# The minimum direct gap of SiGe5N8 (I-4) as a function of biaxial strain in the (001) plane

The task is to find the biaxial strain in the (001) plane at which SiGe5N8 (I-4) has a minimum direct gap of 2.280 eV, to within 0.040 eV. The calculations use LDA in GPAW 26.7.0. Structure relaxation was done separately, with PBE, before these runs. The calculations can be set up for the following settings and no others: -3, -1.5, 0, +1.5 and +3 %.

The search begins at +3 %, with a result of 1.547 eV. The first result, taken at an end of the range, was too low. This leaves only one direction open. Running with +1.5 % gives 1.774 eV. The last two runs define a line that meets the target near -1.8 %. Running at -1.5 %, the nearest setting, gives 2.151 eV. The linear estimate from the last two runs is about -2.5 %. We use the closest setting, -3 %, and get 2.284 eV. This meets the target of 2.280 eV within the tolerance, and the search stops.